The aim was a density of 5.57 g/cm³ for GaIn3Te2Se2 (F222), within 0.01 g/cm³, by varying the biaxial strain in the (010) plane. Calculations used MACE-MPA-0 in MACE 0.3.16. Only -1.5, -0.75, 0, +0.75 and +1.5 % are available as settings for the runs.

At -1.5 %, the result is 5.73 g/cm³. The current result is too high. Because stretching a crystal usually lowers its density, the search moved to -0.75 %, which gave 5.68 g/cm³. From a straight line through the last two results, the target lies at about +0.90 %. At +0.75 %, the closest setting, the value is 5.57 g/cm³. This lies within the tolerance, which ends the search after three runs.

The table summarizes the runs described above in chronological order.

```
strain (%)  density (g/cm³)
-1.5                   5.73
-0.75                  5.68
0.75                   5.57
```